The search looks among 12 crystals of three elements for one with a minimum direct gap of 0.979 eV, to within 0.200 eV. Candidates are calculated one after the other with HSE06@PBE in GPAW 26.7.0. The geometries come from an earlier relaxation with PBE.

For each candidate, the mean atomic mass is already known:

\begin{tabular}{lr}
\hline
candidate & mean atomic mass (u) \\
\hline
SiPbO4 (I4\_1md) & 50 \\
YInN2 (I4\_1/amd) & 58 \\
SiCO4 (R-3m) & 17 \\
Al2AsP (P2\_1/m) & 40 \\
Ba2SnS4 (Ama2) & 75 \\
Ba2AgSb (Heusler) & 126 \\
MgGa2O4 (Imma) & 33 \\
CsBiO2 (C2/c) & 93 \\
Si3Se2O4 (C2) & 34 \\
LiBeAs (P6\_3/mmc) & 30 \\
BSbO3 (P2\_1/m) & 36 \\
K8Te3Se (Pm-3m) & 65 \\
\hline
\end{tabular}

Among crystals of three elements, a higher mean atomic mass has mostly gone with a smaller minimum direct gap in earlier results, and the search uses this as a guide.

First, Si3Se2O4 is calculated. Its minimum direct gap is 3.772 eV. Since the value is too high, the search turns to a higher mean atomic mass, choosing Ba2SnS4 (75 u). It gives 3.395 eV. Too high, so Ba2AgSb is tried next, with a higher mean atomic mass of 126 u. Its result is 0.941 eV. Since the value is within the tolerance, this crystal is the answer, and no further crystals need to be checked.